Goal: one of 12 crystals that contain selenium with a band gap of 1.6 eV, within 0.1 eV. Candidates are calculated singly with PBE+D3 in GPAW 26.7.0. Before these calculations, I relaxed the crystal structures with PBEsol. The candidates and their known mean atomic mass are as follows.

| candidate | structure | mean atomic mass (u) |
|---|---|---|
| SiGeSnSe6 | P2 | 77 |
| Cu2PSe | R-3m | 59 |
| Cd4SeS3 | P3m1 | 78 |
| HgSe | zinc blende | 140 |
| Be4TeSe3 | P-43m | 50 |
| Zn4SeS3 | P3m1 | 55 |
| Mg2ZnHgSe4 | Cm | 79 |
| Zn4Se3O | P-43m | 64 |
| AlGaIn2Se6 | P-6m2 | 80 |
| Zn6SeS5 | P-4m2 | 53 |
| MgZnSe2 | R3m | 62 |
| Ag3AsSe3 | R3c | 91 |

Earlier results for crystals that contain selenium show that those with a higher mean atomic mass mostly have a smaller value of band gap. I use this to choose the next candidate.

1. The search begins with Be4TeSe3. Its band gap is 3.7 eV.
2. That is too high, so I take a crystal with a higher mean atomic mass next: Ag3AsSe3, whose mean atomic mass is 91 u. It gives 0.5 eV.
3. From the last two results, a linear estimate puts the target at a mean atomic mass of about 77 u. Among the remaining crystals, SiGeSnSe6 is closest with 77 u. It gives 0.4 eV.
4. The rule of thumb fails for SiGeSnSe6: its result is further from the target. So the mean atomic mass does not settle it, and I keep searching. Next, with a lower mean atomic mass: Zn6SeS5 (53 u), giving 2.0 eV.
5. The straight line through the last two results crosses the target at a mean atomic mass near 59 u. The nearest candidate still open is Cu2PSe, with 59 u, and its result is 0.0 eV.
6. A straight line through the last two results puts the target at a mean atomic mass of about 54 u. Of the candidates left, Zn4SeS3 comes nearest, with 55 u, and it gives 1.7 eV.

That matches the target of 1.6 eV within the tolerance, and I stop after six runs.